The question is which biaxial strain in the (10-10) plane brings the density of Ga6As5P (P3m1) to 5.006 g/cm³, within 0.020 g/cm³. Calculations with r2SCAN in VASP answer it. Runs are available only at -2.4, -1.2, 0, +1.2 and +2.4 %.

At 0 % the result is 5.109 g/cm³.
Current result: too high. Because stretching a crystal usually lowers its density, the search moves to +2.4 %. Result: 4.930 g/cm³.
A straight line through the last two runs reaches the target at about +1.4 %. The nearest available setting, +1.2 %, gives 5.019 g/cm³.
The result lies within tolerance. Total: three runs.